### Which of the films that contain gallium meets the minimum direct gap requirement

Out of 9 films that contain gallium, one with a minimum direct gap of 1.667 eV is wanted, within 0.070 eV. The minimum direct gap of each candidate is calculated separately, with PBEsol in the unnamed plane-wave code. The table below lists the mean nearest-neighbour distance of every candidate, taken from earlier calculations.

```
candidate,crystal structure,film,mean nearest-neighbour distance (Å)
Ga2InN3(110),–,"10 Å, In at the surface",1.959
AlGa4P5(11-20),R3m,3.9 Å,2.285
GaAlN2(11-20),R3m,7.8 Å,1.858
AlGa4SbAs4(010),Cm,8.2 Å,2.457
Ga2O3(100),Pbcn,7.4 Å,1.894
AlGaSbP(11-20),R3m,4.2 Å,2.381
NbGaO4(001),P2/c,7.4 Å,1.888
AlGa2In3P6(100),C2,12.0 Å,2.395
AlGaInSb2P(110),C222_1,11.5 Å,2.559
```

The selection is guided by a trend seen in earlier results for films that contain gallium: a larger mean nearest-neighbour distance mostly comes with a smaller minimum direct gap.

1. The first candidate is AlGaInSb2P(110), and its minimum direct gap comes out at 0.720 eV.
2. This is too low, so the next candidate has a smaller mean nearest-neighbour distance: AlGa4P5(11-20), whose mean nearest-neighbour distance is 2.285 Å. It gives 2.022 eV.
3. A linear estimate puts the target at a mean nearest-neighbour distance of about 2.360 Å. Of the remaining crystals, AlGaSbP(11-20) comes closest with 2.381 Å, and its calculation gives 1.758 eV.
4. A linear estimate from the last two results places the target near a mean nearest-neighbour distance of 2.414 Å. The closest remaining candidate is AlGa2In3P6(100) (2.395 Å), which gives 1.221 eV.

After four runs, the search ends without a match. The results so far, together with the rule that guided the search, place the wanted crystal at a mean nearest-neighbour distance between 2.381 Å and 2.395 Å. None of the remaining candidates falls in that range. The closest result was that of AlGaSbP(11-20), at 1.758 eV.